Using PET-OMat-S+D3(BJ) in UPET 0.3.1, the maximum zone-centre phonon frequency without LO shift is calculated candidate by candidate until one of the 8 crystals of space group I-4 that contain nitrogen comes within 10.0 cm⁻¹ of 770.6 cm⁻¹.

Each candidate's volume per atom comes from earlier calculations and is shown in the following table.

```
candidate  volume per atom (Å³)
HfSi5N8                   10.48
Si5CN8                     8.91
TiSi5N8                   10.08
YScGa2N4                  13.65
YGa2InN4                  13.96
Mg2SiSnN4                 12.21
ZrSi5N8                   10.54
YAlGa2N4                  12.63
```

The choice of candidates follows a pattern seen in earlier results for crystals of space group I-4 that contain nitrogen: a larger volume per atom mostly comes with a lower maximum zone-centre phonon frequency without LO shift. The search begins with TiSi5N8, which gives 924.9 cm⁻¹. Since the value is above the target, a candidate with a larger volume per atom is chosen: YAlGa2N4, at 12.63 Å³. Its result is 640.5 cm⁻¹. The result falls short of the target. Moving to a smaller volume per atom, the next candidate is ZrSi5N8 (10.54 Å³), which gives 962.9 cm⁻¹. By a linear estimate from the last two results, the target corresponds to a volume per atom of about 11.79 Å³. Among those left, Mg2SiSnN4 is nearest with 12.21 Å³. It gives 767.7 cm⁻¹. Here the search is complete. This is the crystal that matches 770.6 cm⁻¹.